### Finding a match for a given formation energy in crystals that contain aluminium

This memo tracks a search over 12 crystals that contain aluminium. Target formation energy: -2.67 eV/atom, within 0.10 eV/atom. Runs use MACE-MPA-0 in MACE 0.3.16, one crystal at a time. Earlier calculations give the volume per atom of each candidate:

| candidate | structure | volume per atom (Å³) |
|---|---|---|
| LaAl2BO6 | R32 | 10.3 |
| TaAlN2O | Fmmm | 11.8 |
| AlGaSe3 | Cm | 23.1 |
| Al6Cu5Rh | Pmmm | 13.2 |
| AlB3P4 | P-43m | 13.3 |
| ScAlGa2N4 | P2/m | 9.9 |
| NbAl2SbO8 | Cm | 12.2 |
| NbCrAlC | P6_3mc | 13.0 |
| Al4Ga3As3P4 | R3m | 21.9 |
| Al3As2P | Cmc2_1 | 22.6 |
| Sc2AlGaIn2N6 | Cm | 13.8 |
| YSc2AlO6 | P-6m2 | 12.6 |

Earlier results for crystals that contain aluminium show that a larger volume per atom mostly goes with a higher formation energy. This guides the choice. Start: AlB3P4, with a formation energy of -0.23 eV/atom. The result is above target. We move to a smaller volume per atom and pick LaAl2BO6 (10.3 Å³). Result: -2.73 eV/atom. This is the crystal that was looked for. The search ends after two runs.